At which thickness of a film with (10-10) faces does the minimum direct gap of CdTe (wurtzite) come to 1.12 eV, within 0.03 eV? This was determined from PBEsol calculations in Quantum ESPRESSO. Within this study, runs can be made at 4, 7.9, 11.9 and 15.8 Å and at no other setting.

Starting from 7.9 Å, we obtain 1.38 eV.

To establish a direction after this too-high value, we calculated at 11.9 Å, obtaining 1.22 eV.

Moving further in the same direction, to 15.8 Å, yields 1.10 eV.

Since this result is within the tolerance, no further runs were needed. In total, the search took three runs.